The aim is to identify, among 10 crystals of space group R32, one with a maximum zone-centre phonon frequency without LO shift of 738 cm⁻¹ within 7 cm⁻¹, and to this end the candidates are calculated one at a time with MACE-MPA-0+D3(BJ) in MACE. Earlier calculations have already provided the mean nearest-neighbour distance for every candidate, and these values are collected below.

| candidate | mean nearest-neighbour distance (Å) |
|---|---|
| LaYAl2O6 | 1.99 |
| YInO3 | 2.20 |
| BaAl2SnO6 | 2.01 |
| BaHfAl2O6 | 2.00 |
| LaScAl2O6 | 1.96 |
| BaSc2SnO6 | 2.06 |
| MgHfO3 | 2.05 |
| LuYO3 | 2.20 |
| BaZrAl2O6 | 2.01 |
| BaTiAl2O6 | 1.93 |

Previous results for crystals of space group R32 suggest an opposing trend: where the mean nearest-neighbour distance is larger, the maximum zone-centre phonon frequency without LO shift is mostly lower, and the search draws on this. The search begins with LuYO3, whose maximum zone-centre phonon frequency without LO shift comes out as 588 cm⁻¹. Because the value is below the target, BaAl2SnO6 is tried next, since its mean nearest-neighbour distance of 2.01 Å is smaller. It returns 740 cm⁻¹. With this result, the crystal in question is identified as the one that was sought, after two runs in total.